The task is to find the pressure at which the volume per atom of PbTiO3 (cubic perovskite) reaches 12.30 Å³, within 0.03 Å³. We answer this with rev-vdW-DF2 calculations in VASP 6.6.1. The available settings are 0, 2.5, 5 and 10 GPa. Nothing in between can be computed.

Starting at 10 GPa, we obtain 11.69 Å³. It helps to remember that pressure lowers the volume per atom. Our value is too low, so 5 GPa is the next setting on the right side, and it gives 11.97 Å³. A straight line through the last two runs reaches the target at about -0.9 GPa. The nearest setting available is 0 GPa, which gives 12.28 Å³. That is close enough to 12.30 Å³, and the search ends after three runs.